Runs at different values of the thickness of a film with (110) faces were performed with PBE0@PBE in GPAW 26.7.0 in order to bring the band gap of MgSiN2 (I-42d) to 4.379 eV, within 0.030 eV. The structures used here were obtained from a previous relaxation with PBEsol. Runs are possible at 4.9, 6.5, 8.1 and 9.8 Å only, and no other settings were considered.

A first run at 4.9 Å gives 4.007 eV.

A value that was too low was obtained at the extreme setting used first, so that only one side of the range was left to be searched. The calculation with 6.5 Å gave 4.381 eV. The result therefore agrees with the target of 4.379 eV within the tolerance, so no further runs were made. In total, two runs were required.